For CaMgGe (half-Heusler), we seek the thickness of a film with (110) faces giving an electron affinity of 3.011 eV, with a tolerance of 0.010 eV, from PBE calculations carried out in VASP. Calculations are available only at 4.8, 9.6, 14.4 and 19.2 Å.

A first run at 4.8 Å returns 2.727 eV. At the extreme setting the first result was too low, which leaves settings on one side only. The next run, at 14.4 Å, gave 2.993 eV. The change went the right way but fell short. Continuing to 19.2 Å gives 3.017 eV. This value falls within the tolerance, and no further runs are needed.